Tuning the mean nearest-neighbour distance of Sc2GaInN4 (Pmm2) through the biaxial strain in the (001) plane

We want the biaxial strain in the (001) plane at which Sc2GaInN4 (Pmm2) has a mean nearest-neighbour distance of 2.216 Å, give or take 0.001 Å. To find it we run PBE calculations with VASP. We're limited here, because the only settings available for a run are -0.5, 0, +0.5 and +1 %.

The first run is at +1 %, and it comes out at 2.219 Å.

What we have so far is too high. Physics helps here: stretching a crystal usually moves its atoms apart. Following that, the next setting is 0 %, and it gives 2.213 Å.

The linear estimate from the last two runs is about +0.50 %. We take +0.5 %, as close as we can get, which gives 2.216 Å.

This lands close enough to 2.216 Å, so we are done after three runs.